### Setting the density of states near the Fermi level of TiN (rock salt) by adjusting the thickness of a film with (110) faces

The aim is to find the thickness of a film with (110) faces giving TiN (rock salt) a density of states near the Fermi level of 0.50 states/eV per atom, accurate to 0.01 states/eV per atom. Each run is a PBEsol calculation in Quantum ESPRESSO. Only the settings 4.5, 6, 7.4 and 8.9 Å are available for runs.

Starting at 4.5 Å, the result is 0.55 states/eV per atom. The first run used the setting at one end of the range, and its value came out too high. That leaves only the settings on one side, so 6 Å is tried next. It gives 0.52 states/eV per atom. That was a move in the right direction, though not far enough, so we go on to 7.4 Å, which gives 0.50 states/eV per atom. This meets the target of 0.50 states/eV per atom within the tolerance, so no further runs are needed.